This memo records a search for the pressure at which AlH3 (R-3c) has a mean nearest-neighbour distance of 1.663 Å, within 0.003 Å, using PET-OMAD-S in UPET 0.3.1. Calculations can be carried out for 0, 5, 10, 15 and 20 GPa only, and at no other setting.

Starting at 5 GPa, the calculation gives 1.707 Å. Value so far: too high. Known behaviour: pressure usually brings the atoms closer together. Next setting: 10 GPa, result 1.691 Å. Drawing a straight line through the last two points puts the target near 18.8 GPa. The run at 20 GPa, the closest available setting, gives 1.664 Å. The result meets the target of 1.663 Å within tolerance. The search ends after three runs.